### Finding the pressure that gives TaAgRu2 (Heusler) a desired Fermi velocity

For TaAgRu2 (Heusler), the pressure is sought at which its Fermi velocity comes to 3.10 ×10⁵ m/s, within 0.02 ×10⁵ m/s, by means of LDA+SOC calculations performed with FLEUR MaX-R8.1. The calculations start from crystal structures that had already been relaxed with PBEsol. Calculations are available only at 0, 5, 10, 15 and 20 GPa, so the answer can be given only in terms of these settings.

At 0 GPa, the initial run produces 3.02 ×10⁵ m/s.

The opening run used a setting at the limit of the range, and its value turned out to be too low. This left only one side of the range open, so the search moved on to 10 GPa, where the value was 3.21 ×10⁵ m/s.

A linear estimate from the two latest runs gives about 4.2 GPa for the target, and the nearest available setting, 5 GPa, produces 3.11 ×10⁵ m/s.

This lies within the tolerance of the target, and the search therefore ends here.